# Search for the biaxial strain in the (001) plane that gives LiSiBO4 (I-4) the wanted isotopically pure lattice thermal conductivity at 300 K

For LiSiBO4 (I-4), the biaxial strain in the (001) plane was sought at which the calculated isotopically pure lattice thermal conductivity at 300 K equals 20.00 W/(m K) within 0.40 W/(m K). All runs used PBEsol in VASP. At -0.8, 0, +0.8 and +1.6 %, and at no other setting, runs could be performed.

A value of 25.77 W/(m K) is obtained in the first run, at 0 %. A second run at +1.6 % is needed, since the first value lies above the target and says nothing about the direction. It returns 19.82 W/(m K). This lies within the tolerance, so the search ends here.